Among 10 crystals with the half-Heusler structure, we looked for a crystal with a maximum zone-centre phonon frequency without LO shift of 294.5 cm⁻¹, within 4.0 cm⁻¹. Each candidate was calculated separately with r2SCAN in the unnamed code. The table below gives the bulk modulus for each candidate, taken from calculations made earlier.

| candidate | bulk modulus (GPa) |
|---|---|
| ZnGaAu | 96.5 |
| TiPtSi | 179.5 |
| AlCuRh | 149.7 |
| ScAuSn | 100.5 |
| CaMgGe | 45.0 |
| ZrPtSi | 166.0 |
| TiNiSi | 170.7 |
| NiRuSi | 209.7 |
| HfPtSi | 174.0 |
| AlCuAg | 96.3 |

Earlier results for crystals with the half-Heusler structure showed that those with a higher bulk modulus mostly had a higher maximum zone-centre phonon frequency without LO shift, and this guided the choice of candidates.

1. First, ScAuSn was calculated, giving a maximum zone-centre phonon frequency without LO shift of 206.6 cm⁻¹.
2. Because the last result was too low, TiPtSi, with a higher bulk modulus of 179.5 GPa, was calculated next and gave 294.3 cm⁻¹.

With this result close enough to 294.5 cm⁻¹, the search among the crystals was complete.